We looked for a crystal with a maximum atomic spin moment of 3.6 μB, give or take 0.1 μB, among 8 films with (100) faces that contain aluminium. Candidates were calculated one by one with r2SCAN in the unnamed code. Earlier calculations give the density of states near the Fermi level of each candidate, listed below.

| candidate | crystal structure | film | DOS within 0.2 eV of the Fermi level (states/eV per atom) |
|---|---|---|---|
| TiAl2Cu3(100) | – | 11 Å, Ti at the surface | 0.392 |
| Al4Co3Ni2Ru3(100) | P2/m | 6.1 Å | 0.741 |
| Y5Mn5Al3Pb2(100) | – | 10 Å, Pb at the surface | 0.803 |
| Y5Mn5Al3Ga2(100) | – | 10 Å, Ga at the surface | 0.759 |
| Y5Mn5Al3As2(100) | – | 10 Å, As at the surface | 0.634 |
| AlCo3Cu5(100) | – | 8 Å, Co at the surface | 0.517 |
| Al4Co2Cu3(100) | – | 9 Å, Co at the surface | 0.375 |
| YMnAl(100) | – | 10 Å, Al at the surface | 0.800 |

In earlier results for films with (100) faces that contain aluminium, the ones with a higher density of states near the Fermi level have mostly had a larger maximum atomic spin moment too. We use this to pick the next candidate. We start with Al4Co3Ni2Ru3(100), which gives 1.7 μB. The result is below the target, so the next candidate should have a higher density of states near the Fermi level. Y5Mn5Al3Pb2(100), with 0.803 states/eV per atom, comes out at 3.6 μB. So this is the crystal we were looking for.